Finding the biaxial strain in the (0001) plane at which SnS2 (R-3m) has the wanted density

We want to find the biaxial strain in the (0001) plane at which the density of SnS2 (R-3m) comes to 4.32 g/cm³, to within 0.01 g/cm³, using rev-vdW-DF2 calculations in CP2K. Only the settings -1.6, -0.8, 0, +0.8 and +1.6 % are available for runs.

The search begins at 0 %, with a result of 4.35 g/cm³. Our current value was too high. Physics helps here: stretching a crystal usually lowers its density. That fixes the side of the next setting, +1.6 %, and the run there gave 4.29 g/cm³. From a linear estimate through the last two points, the target lies near +0.80 %. We ran the closest available setting, +0.8 %, and obtained 4.32 g/cm³. This result is inside the tolerance, so the search is complete.